**Which of the crystals of space group P4/nmm has the required refractive index**

We searched 10 crystals of space group P4/nmm for a refractive index of 1.92 (tolerance 0.03), calculating one candidate after another with PBEsol in VASP. The table gives the minimum direct gap of each candidate, taken from earlier calculations.

```
candidate    minimum direct gap (eV)
SrMgF4                         5.840
BaSrF4                         6.805
Na2GaH4ClO4                    4.124
SrIF                           4.314
BaClF                          5.225
NaLaMoO5                       3.102
LaCuSO                         1.573
LaIO                           3.217
SrClF                          5.728
CaIF                           4.143
```

Earlier results for crystals of space group P4/nmm suggest that the refractive index is mostly lower where the minimum direct gap is larger, and the search uses this as a guide. The search starts with BaClF, giving 1.75. The value is too low, so the next candidate, CaIF, has a smaller minimum direct gap (4.143 eV). It yields 1.96. A straight line through the last two results puts the target at a minimum direct gap of about 4.349 eV. Of those left, SrIF comes nearest (4.314 eV), and it gives 1.92. So this is the one, and the search is complete after three runs.